**Finding the pressure that gives RbLaCuO3 (Imm2) the wanted lattice parameter b**

Our goal here: a lattice parameter b of 3.97 Å for RbLaCuO3 (Imm2), within 0.01 Å, by choosing the right pressure. All runs are done with PBEsol in VASP. The settings we are able to run are 0, 2, 4, 6 and 8 GPa, and no others.

The first setting is 0 GPa, which gives 4.06 Å. The result so far is too high. Since pressure usually shortens the lattice parameters, the next run uses 4 GPa, which gives 4.00 Å. The linear estimate from the last two runs is about 6.0 GPa. At 6 GPa, the nearest available setting, we get 3.97 Å. This value is close enough to the target, and we stop after three runs.